Which of 15 crystals that contain selenium has a minimum direct gap of 0.63 eV, within 0.06 eV? The minimum direct gap is calculated with HSEsol in VASP, one candidate at a time. Structures used here come from an earlier relaxation with PBE+D3(BJ). The table lists the mean atomic mass of each candidate, which is already known.

```
candidate          mean atomic mass (u)
LaCuBi2Se5 (P3m1)                 112.8
SnSeS (C2/m)                       76.6
ZrHfSe2S2 (P-3m1)                  82.0
WMoSe2S2 (P-6m2)                   83.6
Bi4Te3Se3 (P2/m)                  145.6
W2TeSe3 (P2_1/m)                  122.0
ScSbTe2Se (R3m)                   100.2
BiSbTeSe2 (R3m)                   123.3
W2TeSe3 (Pmn2_1)                  122.0
GaInSeS (P-3m1)                    73.9
AlGa2InSe4 (P3m1)                  74.6
GeAsSe (Pnna)                      75.5
In2Se3 (Imm2)                      93.3
W2TeSe3 (Pmc2_1)                  122.0
MoSe2 (R3m)                        84.6
```

For crystals that contain selenium, earlier results indicate that the minimum direct gap is mostly smaller where the mean atomic mass is higher, which informs the choice of candidate.

1. First, In2Se3 is calculated, giving 1.01 eV.
2. Since the result is too high, LaCuBi2Se5 is chosen for its higher mean atomic mass (112.8 u). It gives 0.59 eV.

The search is complete, since this crystal's result is within the tolerance.